Looking for the thickness of a film with (110) faces that gives PbSe (rock salt) a band gap of 0.801 eV (within 0.040 eV). Using PBE in PySCF. Crystal structures: relaxed with PBEsol first. The values here were calculated on those. We can compute at 4.4, 8.7, 13.1 and 17.5 Å and at no other settings.

First run at 4.4 Å: 1.511 eV.

The first run used the setting at one end of the range. Its value was too high. Only settings on one side are left, so 8.7 Å is next. It gives 1.058 eV.

Step helped, but too small. Continued to 17.5 Å. Value: 0.694 eV.

Bracketed between 8.7 Å and 17.5 Å. At 13.1 Å: 0.800 eV.

The result is within the tolerance. The search is finished after four runs.

Here are the runs in the order they were done.

| thickness (Å) | band gap (eV) |
|---|---|
| 4.4 | 1.511 |
| 8.7 | 1.058 |
| 17.5 | 0.694 |
| 13.1 | 0.800 |